To find which of 16 crystals of space group I4_1/amd has a volume per atom of 17.741 Å³ within 0.500 Å³, candidates are calculated one at a time with LDA in GPAW.

The mean atomic mass of each candidate is already known and is listed below:

| candidate | mean atomic mass (u) |
|---|---|
| AlSb | 74.4 |
| NbAl | 59.9 |
| LiScO2 | 21.0 |
| Ge | 72.6 |
| LiInO2 | 38.4 |
| YPO4 | 30.6 |
| AlAg | 67.4 |
| Ti2N | 36.6 |
| Ta2N | 125.3 |
| NbMo | 94.4 |
| Si | 28.1 |
| SiGe2 | 57.8 |
| LiAg | 57.4 |
| HfNbC2 | 73.9 |
| HfSiO4 | 45.1 |
| NaBiS2 | 74.0 |

Earlier results for crystals of space group I4_1/amd show that those with a higher mean atomic mass mostly have a larger volume per atom. This guides the choice of the next candidate.

First, NbAl is calculated. Its volume per atom is 16.119 Å³. To bring the value up, a crystal with a higher mean atomic mass is chosen: Ge, at 72.6 u. It gives 17.907 Å³. This crystal is the one that was looked for, so the search ends after two runs.